We calculate the maximum zone-centre phonon frequency without LO shift of 10 crystals of space group R3m one after another, with MACE-MPA-0+D3(BJ) in MACE, until one lands within 10.0 cm⁻¹ of 196.1 cm⁻¹.

The table gives the known mean atomic mass of each candidate.

```
candidate     mean atomic mass (u)
MgZn4O5                       36.6
In5SbAs2P2                    90.8
Al5SbAs2P2                    46.8
BiSbSe3                      113.5
Ga4InP5                       54.9
Ga2SeS                        62.6
Ga5SbAs2P2                    68.2
Hf2SiGeO8                     48.8
Zn2Be3Cd2Te7                  91.1
Cd3Hg2SeS4                    94.6
```

In crystals of space group R3m, a higher mean atomic mass usually comes with a lower maximum zone-centre phonon frequency without LO shift, according to earlier results. The search relies on this. The candidate Ga5SbAs2P2 goes first and gives 367.6 cm⁻¹. Since the value is too high, we choose In5SbAs2P2, whose mean atomic mass is higher at 90.8 u. Its result is 318.0 cm⁻¹. That is too high, so the next candidate has a higher mean atomic mass: BiSbSe3, at 113.5 u. It gives 201.7 cm⁻¹. The value falls within the tolerance, which makes this the crystal the search looks for.